In this exercise we search among 11 films that contain arsenic for one whose electron affinity is 3.99 eV within 0.04 eV. Each candidate is calculated in turn with LDA in GPAW.

The band gap of every candidate is already known from earlier calculations, and the values are collected in the following table.

```
candidate         crystal structure                    film  band gap (eV)
B3SbAs2(100)                   Imm2                   6.9 Å          0.354
GaIn2AsP2(010)                 Imm2                   6.1 Å          0.361
Al3Sb2As(010)                  Imm2                  19.0 Å          0.557
Al2GaAsP2(11-20)               P3m1                   5.9 Å          0.343
AlGaInAs3(11-20)               P3m1                   6.1 Å          0.264
GaInBiAs(11-20)                P3m1                   8.7 Å          0.694
B5As2P3(110)                      –  8 Å, As at the surface          0.295
In3As2P(010)                   Imm2                  19.0 Å          0.496
Al3AsP2(100)                   Imm2                   3.9 Å          2.093
In3SbAsP(100)                  Imm2                   4.3 Å          0.953
B2SbAs(11-20)                   R3m                   3.5 Å          0.980
```

Earlier results for films that contain arsenic show that band gap and electron affinity mostly move in opposite directions, so that a larger band gap tends to go with a smaller value of electron affinity. We use this to guide the choice among the candidates.

Beginning with B2SbAs(11-20), we find 4.36 eV. This is too high, so we turn to a crystal with a larger band gap: Al3AsP2(100), whose band gap is 2.093 eV. It gives 3.98 eV. This crystal is therefore the one we were looking for.